Among 8 crystals of space group Cm that contain carbon, we look for one with an effective hole mass of 0.5 mₑ, within 0.1 mₑ. Each candidate is calculated in turn, using GFN1-xTB in tblite 0.8.0. The following table collects the band gap of the candidates, as found in earlier calculations.

| candidate | band gap (eV) |
|---|---|
| GeC7 | 1.793 |
| Si4GeSnC6 | 1.729 |
| SiGe4SnC6 | 2.271 |
| Si7SnC8 | 2.220 |
| Si6GeSnC8 | 1.824 |
| Ge5SnC6 | 2.593 |
| Si4PbC5 | 1.767 |
| Si2Ge3SnC6 | 2.097 |

Among crystals of space group Cm that contain carbon, a larger band gap has mostly gone together with a smaller effective hole mass in earlier results, and we use this to choose. The first candidate is Si4GeSnC6, with an effective hole mass of 0.9 mₑ. To bring the value down, we pick Si7SnC8, whose band gap of 2.220 eV is larger. This yields 1.2 mₑ. Here the rule of thumb fails, since Si7SnC8 moves the result away from the target. We bear in mind that the band gap is not all that counts and continue. To bring the value down, we pick Ge5SnC6, whose band gap of 2.593 eV is larger. This yields 0.5 mₑ. That matches 0.5 mₑ within the tolerance, so this crystal is the one sought, found after three runs.